The biaxial strain in the (0001) plane at which the volume per atom of GaIn5N6 (P3m1) attains 15.652 Å³, to within 0.060 Å³, is to be determined. For this purpose, calculations are carried out with PET-OMat-S using UPET. The settings open to calculation are restricted to -3, -1.5, 0, +1.5 and +3 %.

A value of 15.382 Å³ results from the first run, at 0 %.

Because the current result is too low and stretching a crystal usually gives it more volume, the search proceeds to +1.5 %. The value found there is 15.684 Å³.

With this result the target of 15.652 Å³ is reached within the tolerance, and the search is ended.

By interpolation between the calculated points, exactly 15.652 Å³ would be obtained at about +1.34 %.